At which strain along [1-100] under uniaxial stress does the mean nearest-neighbour distance of B6O (R-3m) come to 1.581 Å, within 0.001 Å? This is determined here by calculations with PBEsol, carried out in VASP. Runs can be performed at -1.6, -0.8, 0, +0.8 and +1.6 %, and at no settings in between.

The search begins at -0.8 %, with a result of 1.571 Å.

At this point the result is too low. It is known that stretching a crystal usually moves its atoms apart. This points the search toward 0 %, where the value is 1.575 Å.

The last step brought the value closer but not far enough, so +0.8 % is tried next, with a result of 1.578 Å.

According to a straight line through the previous two runs, the target lies at about +1.60 %. At +1.6 %, the setting closest to this, the calculation gives 1.581 Å.

At +1.6 %, the calculation gives 1.581 Å, which meets the target of 1.581 Å. In total, four runs were needed.

For reference, the runs described so far are listed below in the order of calculation.

| strain (%) | mean nearest-neighbour distance (Å) |
|---|---|
| -0.8 | 1.571 |
| 0 | 1.575 |
| 0.8 | 1.578 |
| 1.6 | 1.581 |